Among 16 crystals of four elements, I looked for one with an effective hole mass of 1.5 mₑ, within 0.1 mₑ. I calculated the effective hole mass with LDA in VASP, one candidate at a time. Each candidate's minimum direct gap is known from earlier calculations and is given in the following table.

```
candidate,minimum direct gap (eV)
RbKH4N2 (Pm),2.2
K2LiBiCl6 (P4/mmm),1.4
ScAlGaN3 (P3m1),1.9
ScNbCo2Bi2 (R3m),1.1
Hf2TiSiO8 (I-4m2),3.8
TiPbBi2O6 (R3),2.2
GaIn3Se3S (P3m1),0.4
Zn6Te3SeS2 (Cm),1.0
Ga3InSe3S (P3m1),0.8
TaSn2BiO6 (I4/m),1.6
Mg3Cd5Te6Se2 (R3m),0.5
BaGeCO (P3m1),1.1
YScIn2N4 (P4mm),0.5
Al3Ga5As5P3 (P3m1),0.9
RbKPb2O3 (R-3m),1.4
GaB2PN2 (P3m1),1.3
```

For crystals of four elements, the earlier data suggest a pattern: the minimum direct gap and the effective hole mass mostly rise together. So when I needed a larger effective hole mass, I looked at candidates with a larger minimum direct gap. The search began with ScNbCo2Bi2, which gave an effective hole mass of 1.1 mₑ. The result was below the target, so the next run was GaB2PN2, with its larger minimum direct gap of 1.3 eV. It gave 0.4 mₑ. The result for GaB2PN2 moved away from the target, against the rule of thumb, so the minimum direct gap is not all that counts here. I carried on with the search regardless. To bring the value up, I turned to a crystal with a larger minimum direct gap. That was ScAlGaN3, at 1.9 eV, which gave 0.7 mₑ. The last two results place the target at a minimum direct gap of about 3.5 eV on a straight line. Nearest among the remaining crystals is Hf2TiSiO8 (3.8 eV), which gave 5.8 mₑ. Too high. I picked RbKH4N2 next, with a smaller minimum direct gap of 2.2 eV, and obtained 1.4 mₑ. The value is close enough to 1.5 mₑ, so this crystal is the one I wanted, found after five runs.